Among 9 crystals that contain gallium, the aim is one with a maximum zone-centre phonon frequency without LO shift of 207.97 cm⁻¹, give or take 20.00 cm⁻¹. The maximum zone-centre phonon frequency without LO shift is calculated with HSE06 in the unnamed code for one candidate after another. The mean atomic mass of every candidate is already known and is listed below.

```
candidate,structure,mean atomic mass (u)
Ga3CuP2Te2,P-4m2,73.7
ScGaO3,R-3c,32.5
AlGaIn2S4,I-42m,56.8
HfZn3Ga3,R-3m,83.4
Zn2GaCuTe4,I-42m,96.8
BaMgGa3,I-4m2,74.2
GaIn3N4,P-43m,58.8
AlGaIn2Se4,I-42m,80.3
AlGaIn2Te4,I-42m,104.6
```

Previous results offer a hint for crystals that contain gallium: where the mean atomic mass is higher, the maximum zone-centre phonon frequency without LO shift is mostly lower. The first candidate is AlGaIn2S4, and its maximum zone-centre phonon frequency without LO shift comes out as 458.93 cm⁻¹. Above the target, then. Next in line is HfZn3Ga3, chosen for its higher mean atomic mass of 83.4 u, and it gives 230.59 cm⁻¹. Too high, then. Next is Zn2GaCuTe4, whose mean atomic mass of 96.8 u is higher, and it yields 203.00 cm⁻¹. This crystal fits, and the search ends here.